Which of 9 crystals of space group P4_2/mcm that contain oxygen had a mean nearest-neighbour distance of 2.34 Å, within 0.01 Å? The mean nearest-neighbour distance was calculated for one candidate at a time with PBEsol in VASP. Before the search, the mean atomic mass was on hand for all candidates:

```
candidate,mean atomic mass (u)
SrHf2PbO6,74.8
Bi2O3,93.2
P2O3,22.0
LaAl2BiO6,49.8
Sc2O3,27.6
ScAl2BiO6,40.4
Y2O3,45.2
As2O3,39.6
Sb2O3,58.3
```

Among crystals of space group P4_2/mcm that contain oxygen, a higher mean atomic mass had mostly gone together with a larger mean nearest-neighbour distance in earlier results. The search made use of this.

First came Y2O3, and its mean nearest-neighbour distance turned out to be 2.23 Å. With the result too low, the next pick was Sb2O3, whose mean atomic mass was higher at 58.3 u. It gave 2.27 Å. Fitting a straight line to the two latest results gave a mean atomic mass of about 81.2 u. The nearest remaining candidate, SrHf2PbO6 with 74.8 u, yielded 2.18 Å. Contrary to the rule of thumb, SrHf2PbO6 took the value further from the target. The mean atomic mass alone did not decide the outcome, and the search continued. With the result too low, the next pick was Bi2O3, whose mean atomic mass was higher at 93.2 u. It gave 2.34 Å. The match was close enough to 2.34 Å, and the search among the crystals ended with this one.